At which strain along [100] under uniaxial stress does the transverse strain of CdSbS2Br (C2/m) come to -0.7 %, within 0.1 %? Runs with r2SCAN in the unnamed code were made to find out. Runs were possible only at the following settings: -3, -1.5, +1.5 and +3 %.

The first run, at -3 %, gave 0.8 %. Because a crystal that is stretched in one direction usually shrinks across it and the value so far was too high, the setting -1.5 % was tried next. It gave 0.4 %. From the last two runs, a linear estimate pointed to about +2.6 %. At +3 %, the nearest setting available, the result was -0.7 %. The result fell within the tolerance, and no further runs were needed.